### Finding the biaxial strain in the (0001) plane that gives Co4Si3Ge (R3) a chosen in-plane stress

The aim is to find the biaxial strain in the (0001) plane at which Co4Si3Ge (R3) has an in-plane stress of −4.4 GPa, to within 0.4 GPa. Each trial setting is calculated with r2SCAN using GPAW. Runs are available at -1, -0.5, +0.5 and +1 % and at no other settings.

Starting at −0.5 %, we get a result of −2.1 GPa. The value obtained so far is too high. Since more stretching needs more tensile stress, the next run uses −1 %, which gives −4.4 GPa. That is within the tolerance, and the search stops here, after two runs in total.